Target: a lattice parameter a of 3.96 Å for GaAlP2 (R3m), within 0.01 Å. The setting to vary is the share of Ga replaced by In. All runs use PBEsol in VASP. Only 0, 33.3, 66.7 and 100 % can be used. Other settings are not available for runs.

The opening run uses 0 %. It yields 3.86 Å.

No setting lies past the one used first. That first value was too low. The search can therefore move in one direction only. It moves to 66.7 %, which gives 3.96 Å. The result meets the target of 3.96 Å within the tolerance. The search stops after two runs.